At which pressure does the Fermi velocity of SnSbF (P-6m2) come to 7.5 ×10⁵ m/s, within 0.1 ×10⁵ m/s? We run LDA (VWN) calculations in FLEUR to find out. The crystal structures come from an earlier relaxation with PBE+D3(BJ). At present the workflow accepts just the settings 0, 2, 4 and 8 GPa.

Our first run uses 0 GPa and returns 6.8 ×10⁵ m/s. At the outermost setting the first run gives a value that is too low. The remaining candidates all lie on one side, and the next run, with 4 GPa, gives 7.3 ×10⁵ m/s. The direction is right and the step too small. We go on to 8 GPa and get 7.6 ×10⁵ m/s. This falls within the tolerance, which completes the search in three runs. An interpolation between the runs puts the exact value of 7.5 ×10⁵ m/s at about 6.67 GPa.